# Finding the strain along the line at right angles to a shortest lattice vector under uniaxial stress at which InS (single layer) reaches a target minimum direct gap

Using PBE+D2 in Quantum ESPRESSO, we search for the strain along the line at right angles to a shortest lattice vector under uniaxial stress at which the minimum direct gap of InS (single layer) equals 1.879 eV within 0.010 eV. The atomic positions and cell shapes were relaxed with PBE first. In this exercise, calculations are limited to -1.6, -0.8, 0, +0.8 and +1.6 %.

Starting at 0 %, we obtain 1.786 eV. This value is below the target. With only one point, the direction is not yet clear, so we try +1.6 % next and get 1.685 eV. From a straight line through the last two points, the target should lie near -1.47 %. The closest setting we can use is -1.6 %, and there the result is 1.878 eV. That meets the target of 1.879 eV within the tolerance, and the search ends.